**Finding the share of Si replaced by Ge that gives ZrPtSi2 (Pmma) a set lattice parameter b**

Task: find the share of Si replaced by Ge at which the lattice parameter b of ZrPtSi2 (Pmma) reaches 3.7117 Å within 0.0040 Å, using LDA calculations in VASP. Runs are possible only at 0, 25, 50, 75 and 100 %.

A first run at 25 % yields 3.6633 Å.

This is too low. To find the direction, a second run at 50 % gives 3.6796 Å.

The last two runs, joined by a straight line, point to about 99 %. At 100 %, the closest available, the result is 3.7101 Å.

This is within the tolerance of the target, so the search ends.